**Selection among films with (11-20) faces by surface energy**

This section searches 12 films with (11-20) faces for a surface energy of 0.94 J/m² within 0.04 J/m², calculating one candidate after another with r2SCAN in VASP. For each candidate, the mean nearest-neighbour distance is available from earlier calculations. The values are these:

| candidate | crystal structure | film | mean nearest-neighbour distance (Å) |
|---|---|---|---|
| InAgSn(11-20) | P3m1 | 3.5 Å | 2.73 |
| Ga2SbP(11-20) | P3m1 | 8.1 Å | 2.41 |
| B5SbAs4(11-20) | R3m | 5.2 Å | 2.06 |
| La2ZnNiO6(11-20) | R-3 | 5.5 Å | 1.96 |
| Al5SbAs3P(11-20) | R3m | 8.1 Å | 2.43 |
| InGaZnO4(11-20) | R3m | 6.6 Å | 1.94 |
| Pb2SeS(11-20) | R-3m | 6.5 Å | 2.88 |
| Cd2TeS(11-20) | R3m | 6.5 Å | 2.57 |
| Ga3In2As4P(11-20) | R3m | 4.1 Å | 2.41 |
| GePbC(11-20) | P-3m1 | 3.9 Å | 1.98 |
| Si3C(11-20) | P3m1 | 6.8 Å | 1.97 |
| MgO(11-20) | wurtzite | 6.6 Å | 1.92 |

For films with (11-20) faces, earlier results indicate that the surface energy is mostly lower where the mean nearest-neighbour distance is larger. The search uses this as a guide. Starting with Al5SbAs3P(11-20), the calculated surface energy is 0.76 J/m². Too low. Next: Ga2SbP(11-20), with a smaller mean nearest-neighbour distance (2.41 Å). Result: 0.45 J/m². Contrary to the guide, Ga2SbP(11-20) moves the result away from the target. The mean nearest-neighbour distance is therefore not the only factor, and the search goes on. Since the value lies below the target, GePbC(11-20) is chosen for its smaller mean nearest-neighbour distance of 1.98 Å. It yields 0.78 J/m². The result falls short of the target. The next candidate has a smaller mean nearest-neighbour distance: InGaZnO4(11-20) (1.94 Å), giving 1.22 J/m². Too high. Next: Si3C(11-20), with a larger mean nearest-neighbour distance (1.97 Å). Result: 0.93 J/m². The tolerance is met, and this crystal is the one looked for. The search took five runs.